## Locating a wanted volume per atom among crystals that contain selenium

Among 11 crystals that contain selenium, the search is for a crystal with a volume per atom of 21.883 Å³, within 0.400 Å³, and the candidates are taken one by one and calculated with Stillinger-Weber using LAMMPS 22 Jul 2025.

The search can draw on the mean atomic mass, known for every candidate and set out in the table below.

| candidate | structure | mean atomic mass (u) |
|---|---|---|
| Cd3HgSe4 | R3m | 107 |
| Hg8Te6SeS | Pmm2 | 155 |
| ZnHgTeSe | R3m | 118 |
| CdHg4Te4Se | I-4 | 150 |
| Zn2Cd3Se5 | R3m | 86 |
| Zn3CdSe2S2 | Pm | 66 |
| ZnCd4Te4Se | I-4m2 | 110 |
| ZnHg2Te2Se | Imm2 | 133 |
| Cd3Se2S | P3m1 | 88 |
| Zn3Se2S | P6_3mc | 64 |
| Zn2Cd4Te3Se3 | Cm | 100 |

The choice of candidates is guided by earlier results for crystals that contain selenium, in which the volume per atom is mostly larger where the mean atomic mass is higher.

Starting with Hg8Te6SeS, the calculation gives a volume per atom of 31.748 Å³.

Because the value exceeds the target, Zn3CdSe2S2 is tried next, since its mean atomic mass of 66 u is lower. It returns 22.527 Å³.

Since this is too high, a crystal with a lower mean atomic mass is taken next: Zn3Se2S, with a mean atomic mass of 64 u, which gives 21.853 Å³.

This crystal thus meets the target of 21.883 Å³, which concludes the search.